Target: formation energy of -1.18 eV/atom, within 0.07 eV/atom, among 11 crystals that contain scandium. Method SevenNet-l3i5, program SevenNet 0.13.0, one candidate per run.

From earlier calculations, the mean nearest-neighbour distance is available for every candidate. These values are tabulated below.

```
candidate           mean nearest-neighbour distance (Å)
ScTaPb2O6 (Amm2)                                 2.0603
ScAl2InO6 (Imm2)                                 1.9442
ScAgSO (I-4m2)                                   2.3446
Ba2ScSbO6 (P4/mmm)                               2.1981
KScZr2O6 (Amm2)                                  2.1134
Y2ScAlInN5 (Imm2)                                2.2510
NaScRu2O6 (I-42m)                                2.0473
La2ScInO6 (C2/m)                                 2.1658
Sc6GaN7 (Immm)                                   2.2235
Y2Sc3BN6 (P3m1)                                  2.2291
LaScAu2O4 (C2/m)                                 2.0964
```

For crystals that contain scandium, a larger mean nearest-neighbour distance has mostly been found together with a higher formation energy in earlier results. The next candidate was selected on this basis.

For ScTaPb2O6, taken first, the formation energy is found to be -2.35 eV/atom. Since the result is too low, Y2ScAlInN5 follows, its mean nearest-neighbour distance being larger at 2.2510 Å. It gives -1.13 eV/atom. This matches the target within the tolerance, and the search ends with this crystal.